The question was which of 15 crystals with the rock-salt structure had a shear modulus of 62.99 GPa, within 8.00 GPa. The shear modulus was calculated for one candidate at a time with PBE in SIESTA.

Before the search, the formation energy of every candidate was available from earlier work, and these values were tabulated as follows.

```
candidate  formation energy (eV/atom)
MgSe                          -1.3088
LiCl                          -1.9714
TiAs                          -0.8174
LiH                           -0.4683
PbS                           -0.6407
LaAs                          -1.5797
TaC                           -0.6815
VC                            -0.5334
RbF                           -2.8597
HfC                           -1.0196
GeSe                          -0.2635
MoC                            0.0865
ZrAs                          -1.1081
BaS                           -2.3124
SiC                            0.5053
```

Earlier results for crystals with the rock-salt structure showed that those with a higher formation energy mostly had a higher shear modulus, and this guided the choice of candidates.

The calculation for TaC, the first candidate, gave 220.48 GPa.

As the result lay above the target, BaS was taken next for its lower formation energy of -2.3124 eV/atom, and it gave 25.53 GPa.

The last two results, joined by a straight line, pointed to a formation energy of about -1.9990 eV/atom. The nearest remaining candidate, LiCl with -1.9714 eV/atom, gave 23.29 GPa.

Contrary to the rule of thumb, LiCl moved the result away from the target. The formation energy evidently did not decide the outcome on its own, and the search went on. Since the result was too low, the next candidate was chosen with a higher formation energy. This was MgSe (-1.3088 eV/atom), which gave 43.84 GPa.

The result was too low. A candidate with a higher formation energy was therefore chosen, ZrAs at -1.1081 eV/atom, and it gave 62.68 GPa.

With this result the crystal being looked for had been found, after five runs.